For Mn2TeSe (P4/mmm), the question is which strain along [001] under uniaxial stress brings the uniaxial stress to 1.3 GPa, within 0.3 GPa. This is answered by calculations with PBE in GPAW 26.7.0. Runs are limited to -3, -1.5, +1.5 and +3 %, and no intermediate settings are available.

We begin at +3 %, which gives 2.6 GPa. Physically, more stretching needs more tensile stress. As the value so far is too high, the next run was made with -1.5 %, which yields -1.7 GPa. The last two results define a straight line that meets the target at about +1.6 %. At +1.5 %, the nearest setting available, the value is 1.4 GPa. The deviation from the target is now within the tolerance. In all, three runs were made.